A search of crystals of space group I-4m2 for a prescribed density

The question considered here is which of 11 crystals of space group I-4m2 has a density of 4.49 g/cm³, within 0.10 g/cm³. The density is calculated for one candidate at a time with rev-vdW-DF2 in CP2K. Known in advance for all candidates is the mean atomic mass, as listed here:

```
candidate,mean atomic mass (u)
GaIn2Bi2P,124.7
In2BP3,55.6
Al2InAsN2,45.3
CdHg4Se5,131.0
Al2GaAsN2,37.8
GeSb2Se4,90.3
AlB2PN2,17.9
Mg2CdS3,42.9
ZrHfO4,55.6
AlIn2Bi2P,117.6
CsNaPdI2Br4,92.9
```

Within crystals of space group I-4m2, earlier calculations show that a higher density mostly accompanies a higher mean atomic mass. Candidates are chosen with this in mind.

Starting with GeSb2Se4, one obtains a density of 5.58 g/cm³.

Since the value is too high, In2BP3 is calculated next, its mean atomic mass (55.6 u) being lower. The result is 4.44 g/cm³.

Since this result is within the tolerance, the crystal in question is the one looked for.